The question addressed is at which biaxial strain in the (0001) plane the effective electron mass of TiSi4C5 (R3m) comes to 0.922 mₑ, within 0.010 mₑ. It is answered with PBEsol calculations in VASP 6.6.1. Runs are possible only at the following settings: -2, -1, 0, +1 and +2 %.

The initial calculation is performed at 0 % and yields 0.970 mₑ. The value exceeds the target. Since the direction is not known from a single run, a second run is made at -1 %, giving 1.037 mₑ. From a straight line through the two most recent results, the target is expected near +0.7 %. At +1 %, the closest available setting, 0.915 mₑ is obtained. This lies within the tolerance of the target, and the search is stopped here.